I want the share of Cu replaced by Zn at which SrCu5 (P6/mmm) has a volume per atom of 17.726 Å³, to within 0.100 Å³. To find it, I run r2SCAN calculations in the unnamed code. For the calculations, I am limited to 0, 40, 60, 80 and 100 %.

My first calculation is at 40 %, and the result is 16.643 Å³. Since the result is too low and a single run shows no direction, I add a run at 60 %. It yields 17.205 Å³. I draw a straight line through the last two results. It meets the target near 79 %, so I run at 80 %, the closest setting, and get 17.698 Å³. This satisfies the tolerance, so no further run is needed.